The question was which of 12 crystals with the cubic perovskite structure would reach a lattice parameter a of 3.77 Å, to within 0.08 Å. To answer it, the lattice parameter a was calculated for one candidate after another with PBE, using Quantum ESPRESSO.

The mean atomic mass of each candidate was already known and is listed in the following table.

```json
[
  {"candidate": "CsCaBr3", "mean atomic mass (u)": 82.54},
  {"candidate": "CaRuO3", "mean atomic mass (u)": 37.83},
  {"candidate": "RbCdF3", "mean atomic mass (u)": 50.97},
  {"candidate": "CsCaF3", "mean atomic mass (u)": 46.00},
  {"candidate": "HfGeO3", "mean atomic mass (u)": 59.82},
  {"candidate": "CsCaCl3", "mean atomic mass (u)": 55.87},
  {"candidate": "SrZrO3", "mean atomic mass (u)": 45.37},
  {"candidate": "CsCdBr3", "mean atomic mass (u)": 97.01},
  {"candidate": "PbSbO3", "mean atomic mass (u)": 75.39},
  {"candidate": "GaFeO3", "mean atomic mass (u)": 34.71},
  {"candidate": "RbSnI3", "mean atomic mass (u)": 116.98},
  {"candidate": "MgMnO3", "mean atomic mass (u)": 25.45}
]
```

Earlier results for crystals with the cubic perovskite structure showed that those with a higher mean atomic mass mostly had a larger lattice parameter a, and this was used to guide the choice of candidates.

For the first candidate, HfGeO3, the lattice parameter a was 4.10 Å. The value was too high. The next candidate therefore had a lower mean atomic mass: RbCdF3, with 50.97 u, which gave 4.50 Å. The result for RbCdF3 did not follow the rule of thumb and moved away from the target. Other factors besides the mean atomic mass must have played a part, and the search went on. Since the result was above the target, I moved to a lower mean atomic mass and took MgMnO3 (25.45 u). This gave 3.71 Å. This matched the target of 3.77 Å, and the search was stopped.